## Determination of the biaxial strain in the (0001) plane that yields a prescribed band gap in AlGaIn2O6 (R3)

For AlGaIn2O6 (R3), the biaxial strain in the (0001) plane giving a band gap of 1.61 eV within 0.02 eV is searched for, using PBEsol as implemented in VASP. The calculations were carried out on structures that had already been relaxed with PBE. The settings considered here are restricted to 0, +0.8, +1.6 and +2.4 %.

An initial run is made at 0 % and results in 1.91 eV.

Since the result at the outermost setting already exceeded the target, only settings on one side were left. The calculation was then repeated with +0.8 %, which gave 1.81 eV.

A linear estimate from the last two runs places the target near +2.40 %. The closest setting available is +2.4 %, and it yields 1.60 eV.

The result is therefore sufficiently close to the target of 1.61 eV, and no further runs were needed.